### Finding the share of Ca replaced by Pb that gives CaS (rock salt) a chosen lattice parameter a

At which share of Ca replaced by Pb does the lattice parameter a of CaS (rock salt) reach 5.7903 Å, to within 0.0100 Å? We answer this with rev-vdW-DF2 calculations in CP2K 2026.2. The set of possible settings is limited to 0, 25, 50 and 75 %.

We start at 75 % and obtain 5.9661 Å. Since the first run already used a setting at the edge of the range and gave too high a value, only one direction is left. The run with 25 % gives 5.7878 Å. The result lies within the tolerance, and the search is done after two runs. An interpolation between the runs puts the exact value of 5.7903 Å at about 25.7 %.